The aim is to find the biaxial strain in the (001) plane at which GeO2 (rutile) has a strain normal to the plane of −0.6 %, to within 0.1 %. Each trial setting is calculated with PBEsol using VASP. Runs are available at -1, -0.5, +0.5 and +1 % and at no other settings.

Starting at −0.5 %, we get a result of 0.3 %.

The value obtained so far is too high. Since a crystal that is stretched in a plane usually gets thinner across it, the next run uses +0.5 %, which gives −0.3 %.

A straight line through the last two runs reaches the target at about +1.00 %. The nearest available setting is +1 %, which gives −0.6 %.

The run at +1 % gives −0.6 %, which meets the target of −0.6 %. The search took three runs.